Calculations with PBEsol in Quantum ESPRESSO 7.5 are carried out at several values of the share of Zr replaced by Hf until the volume per atom of ZrMn2 (P6_3/mmc) lies within 0.010 Å³ of 13.583 Å³. The available runs are limited to the settings 0, 25, 50, 75 and 100 %.

The first calculation, at 100 %, yields 13.511 Å³. The search began at the end of the range. That first value was too low. So the remaining settings all lie on one side. Next comes 75 %, which gives 13.583 Å³. That result lies within the tolerance, and the search is complete.